The task: find the biaxial strain in the (0001) plane at which the birefringence of SiC5 (P3m1) comes to -0.039, within 0.003. The runs use PBEsol in VASP. We may pick from -1.5, -0.75, 0, +0.75 and +1.5 %. No other setting can be run.

Run one is at 0 %. It yields -0.022.

Too high, then. With one run, the direction is not yet clear. We try +1.5 % next and get -0.054.

A straight line through the last two runs reaches the target near +0.80 %. The closest available setting is +0.75 %. It gives -0.038.

Close enough. The target of -0.039 is reached, and the search ends after three runs.